This record addresses the following question: at which biaxial strain in the (0001) plane does the volume per atom of TaNb4P5 (P-6m2) reach 15.90 Å³, within 0.04 Å³? The answer is determined by calculations with PBEsol in VASP 6.6.1. Calculations are available only at the following settings: -2, -1, 0, +1 and +2 %.

The first run, at 0 %, gives 15.55 Å³. As stretching a crystal usually gives it more volume, and the value obtained so far was too low, the search continued with +2 %. The result was 15.91 Å³. The search therefore ends, having required two runs in total.